### Finding the strain along [11-20] under uniaxial stress at which Si7C (P3m1) reaches a target transverse strain

The goal is a transverse strain of -0.331 % for Si7C (P3m1), within 0.040 %, by adjusting the strain along [11-20] under uniaxial stress. The runs below were done with PET-MAD-S 1.6 in UPET. Of all the settings one might want, only -1.6, -0.8, +0.8 and +1.6 % can actually be computed.

The first run, at +0.8 %, gives -0.169 %. The value so far is too high. Since a crystal that is stretched in one direction usually shrinks across it, the next setting to try is +1.6 %, which gives -0.340 %. That counts as a match for the target, and the search is finished after two runs. Interpolated between the calculated points, the setting for exactly -0.331 % is roughly +1.558 %.